Biaxial strain in the (001) plane at which CaTiO3 (cubic perovskite) attains the wanted volume per atom

At which biaxial strain in the (001) plane does the volume per atom of CaTiO3 (cubic perovskite) come to 11.93 Å³, within 0.03 Å³? This is answered by PET-OMat-S calculations carried out in UPET. Results can be obtained at -1, 0, +1 and +2 % and at no intermediate or additional settings.

At 0 %, a value of 11.76 Å³ is obtained. It is known that stretching a crystal usually gives it more volume. With the current value too low, +1 % was therefore chosen next, and 11.92 Å³ was obtained. This result lies within the tolerance of the target value, so no further runs were made.